Calculations with MACE-MPA-0+D3(BJ) in MACE are used to find a biaxial strain in the (0001) plane for Sb2Te2Se (R-3m). At that setting, the maximum zone-centre phonon frequency without LO shift should equal 169 cm⁻¹ within 1 cm⁻¹. Runs are possible at 0, +1, +2 and +3 %, and at no other setting.

The search starts at 0 %, which gives 180 cm⁻¹. The value from the first run is too high. That run used the outermost setting, so nothing lies further in that direction. We therefore turn to +2 %, and obtain 173 cm⁻¹. The last two runs define a straight line. It meets the target at roughly +3.1 %. The closest setting available is +3 %, with a result of 170 cm⁻¹. That value falls within the tolerance, and the search stops here.